For Ga4As3P (R3m), the biaxial strain in the (0001) plane is varied until the mean nearest-neighbour distance comes to 2.468 Å within 0.001 Å. Method: GFN1-xTB, program: tblite. No settings other than -0.5, 0, +0.5 and +1 % can be run.

The search begins at 0 %, which gives 2.474 Å.

The value so far is too high. Since stretching a crystal usually moves its atoms apart, the next setting was taken on the side this indicates: −0.5 %, which gave 2.468 Å. This is within the tolerance, and the search ends.